### Finding the biaxial strain in the (001) plane that gives Cd4Pt3 (C2/m) a chosen volume per atom

We want the biaxial strain in the (001) plane at which Cd4Pt3 (C2/m) has a volume per atom of 20.776 Å³, within 0.010 Å³. To find it, runs are made with PBE in the unnamed plane-wave code. Calculations can be run only at the following settings: -1.5, -1, -0.5 and 0 %.

Starting at -1 %, we obtain 20.860 Å³. So far the result is too high. Given that stretching a crystal usually gives it more volume, the setting on the side indicated is -1.5 %, and it yields 20.773 Å³. That is close enough to the target to count, and the search ends here.